Films that contain gallium: screening by ionisation energy

For 14 films that contain gallium, the ionisation energy is not yet known. The crystal that reaches 7.14 eV, within 0.07 eV, is located by calculating the candidates successively with PBEsol in VASP. Structural relaxation preceded these calculations and was carried out with PBE. The table below gives, for each candidate, the band gap obtained in earlier calculations.

| candidate | crystal structure | film | band gap (eV) |
|---|---|---|---|
| AlGa2In3As3P3(10-10) | P31m | 18.5 Å | 0.643 |
| AlGaInAs3(010) | Imm2 | 6.2 Å | 0.277 |
| LiGaSe2(11-20) | R3m | 12.2 Å | 0.862 |
| GaIn2As2P(11-20) | P3m1 | 8.4 Å | 1.016 |
| Na2LiGaAs2(110) | Cmce | 13.9 Å | 0.677 |
| AlGaSe3(010) | Cc | 10.3 Å | 1.665 |
| GaInSbAs(11-20) | P3m1 | 6.6 Å | 0.719 |
| GaCuSe2(110) | I-42d | 8.0 Å | 0.972 |
| Al2Ga3P5(11-20) | R3m | 7.8 Å | 1.264 |
| GaBiO3(001) | C2/m | 20.7 Å | 1.775 |
| AlGaS3(001) | C2/m | 20.6 Å | 1.312 |
| AlGaO3(100) | C2/m | 11.9 Å | 3.011 |
| AlGa2As3(11-20) | P3m1 | 4.1 Å | 1.680 |
| AlGaSbAs(11-20) | P3m1 | 6.3 Å | 0.432 |

The selection is guided by a trend found earlier for films that contain gallium: those with a larger band gap tend to have a higher ionisation energy.

Starting with GaInSbAs(11-20), one obtains an ionisation energy of 5.07 eV.

Since the value is too low, AlGaO3(100) is calculated next, its band gap (3.011 eV) being larger. The result is 7.17 eV.

Its value lies within the tolerance, and this crystal is accordingly the one that was sought. The search required two runs.